Selection of crystals that contain lanthanum by formation energy

Which of 12 crystals that contain lanthanum has a formation energy of -2.8888 eV/atom, within 0.1000 eV/atom? The formation energy is calculated for one candidate at a time with PBEsol in VASP. Earlier calculations provide the volume per atom for every candidate, as shown below.

\begin{tabular}{lr}
\hline
candidate & volume per atom (Å³) \\
\hline
La2CoPdSi4 (Amm2) & 18.4 \\
La2HfPbO6 (P4/mmm) & 15.1 \\
La3YAl4O12 (Im-3m) & 10.5 \\
Ba2LaAg5O6 (C2/m) & 16.7 \\
La4Zr2HfO12 (R-3) & 13.4 \\
La4Hf3O12 (R-3) & 13.3 \\
LaInO3 (Imma) & 14.0 \\
La8SeS7O4 (P1) & 22.2 \\
LaScO3 (P-6m2) & 18.3 \\
LaAl4Co (Pmma) & 17.7 \\
La2MoO6 (I-42m) & 16.2 \\
LaLuMgS4 (I4mm) & 21.5 \\
\hline
\end{tabular}

Earlier results for crystals that contain lanthanum show that those with a larger volume per atom mostly have a higher formation energy, which guides the choice of candidates.

La8SeS7O4 is taken first and gives -2.7236 eV/atom. The value is too high. La2CoPdSi4 is calculated next, because its volume per atom of 18.4 Å³ is smaller. The result is -0.7722 eV/atom. The value for La2CoPdSi4 runs against the expected trend, and volume per atom alone does not determine the outcome. To lower the result, La3YAl4O12, with a smaller volume per atom of 10.5 Å³, is calculated next: -3.4198 eV/atom. A straight line through the last two results puts the target at a volume per atom of about 12.1 Å³. Of those left, La4Hf3O12 comes nearest (13.3 Å³) and gives -3.6395 eV/atom. Contrary to the rule of thumb, La4Hf3O12 departs further from the target, showing that volume per atom does not decide alone. To raise the result, La2MoO6, with a larger volume per atom of 16.2 Å³, is calculated next: -2.9561 eV/atom. The search ends here, as this crystal fulfils the requirement.